We look among 12 indium-doped crystals for one with a change in volume per atom of 1.674 %, within 0.100 %. The candidates are calculated one after the other with PET-OMat-S, using UPET.

Previous calculations provide the distance to the site's neighbours of each candidate, and the table below gathers them together.

| candidate | crystal structure | defect | mean distance to neighbours (Å) |
|---|---|---|---|
| Ge | diamond | In-doped, cell of 32 atoms | 2.621 |
| Ge3Sn | P6_3mc | In-doped, cell of 32 atoms | 2.689 |
| Zn3Si2GeN6 | P31m | In-doped, cell of 36 atoms | 2.165 |
| AlN | zinc blende | In-doped, cell of 54 atoms | 2.108 |
| Si5GeSn2 | P-42m | In-doped, cell of 32 atoms | 2.605 |
| MgScB4 | Pmmm | In-doped, cell of 24 atoms | 2.572 |
| Ba2TiSnO6 | Fm-3m | In-doped, cell of 40 atoms | 2.181 |
| Si5GeN8 | Pm | In-doped, cell of 42 atoms | 2.043 |
| ZnGaAu | P-62m | In-doped, cell of 27 atoms | 2.848 |
| Sc4GaPt3 | R-3m | In-doped, cell of 32 atoms | 3.086 |
| HfSi2SnO8 | I-4m2 | In-doped, cell of 36 atoms | 1.987 |
| Cd5Se4S | R3m | In-doped, cell of 30 atoms | 2.665 |

Among indium-doped crystals, a larger distance to the site's neighbours has mostly gone together with a smaller change in volume per atom in earlier results, and this is used to choose among the candidates. For the first candidate, In-doped MgScB4, the change in volume per atom comes out at 1.407 %. That is too low, so the next candidate is a crystal with a smaller distance to the site's neighbours: In-doped Ba2TiSnO6, whose distance to the site's neighbours is 2.181 Å. It gives 0.841 %. This goes against the rule of thumb: In-doped Ba2TiSnO6 lies further from the target than before. Distance to the site's neighbours is therefore not all that matters, and we carry on. Since the value falls short of the target, the next candidate should have a smaller distance to the site's neighbours. This is In-doped HfSi2SnO8, at 1.987 Å, which yields 4.391 %. From the last two results, a straight line suggests a distance to the site's neighbours of about 2.135 Å. The remaining candidate closest to this is In-doped AlN (2.108 Å), giving 1.638 %. This crystal is therefore the one we were looking for, and no further candidates need checking.